Among 8 crystals of space group P-3m1, a crystal with a density of states near the Fermi level of 0.31 states/eV per atom ± 0.01 states/eV per atom is sought. Candidates are calculated one by one with PBEsol+D3(BJ) in GPAW. Lattice parameters and atomic positions come from an earlier relaxation with PBE+D3(BJ).

The mean atomic mass of each candidate is already known:

| candidate | mean atomic mass (u) |
|---|---|
| Cu2Sb2Se5 | 85.05 |
| GaSbI | 106.13 |
| ZnAg2SiSe4 | 78.14 |
| GaAlP2 | 39.66 |
| Al2Te3 | 87.35 |
| Al2GaInSe6 | 71.23 |
| AlInP2 | 50.94 |
| AlBP2 | 24.93 |

Trend for crystals of space group P-3m1 from earlier results: higher mean atomic mass, mostly higher density of states near the Fermi level. The search follows this trend.

Run 1: Al2Te3, density of states near the Fermi level 0.35 states/eV per atom.

The value is above the target. The next candidate, ZnAg2SiSe4, has a lower mean atomic mass (78.14 u) and gives 0.41 states/eV per atom.

With ZnAg2SiSe4 the result moved away from the target. The dependence on mean atomic mass is only approximate, and further candidates are tried. Since the result exceeds the target, the search turns to AlInP2, whose mean atomic mass is lower, at 50.94 u. Its result is 0.40 states/eV per atom.

Since the result exceeds the target, the search turns to AlBP2, whose mean atomic mass is lower, at 24.93 u. Its result is 0.31 states/eV per atom.

This is within the tolerance of the target, so this crystal is the one sought.